We're searching for the share of S replaced by Se that gives GaInS2 (single layer) a lattice parameter a of 3.86 Å, plus or minus 0.01 Å, by running PBEsol in GPAW at several settings. We can only run the calculation at a fixed set of settings, namely 0, 25, 50, 75 and 100 %.

We start at 25 % and get 3.74 Å. The result is too low. To find out which direction helps, we make a second run at 0 %, which comes out at 3.70 Å. A linear estimate from the last two points puts the target near 100 %. So we go to 100 %, the closest available setting, and get 3.86 Å. Since this is within the tolerance of the target value, there is no need for another run.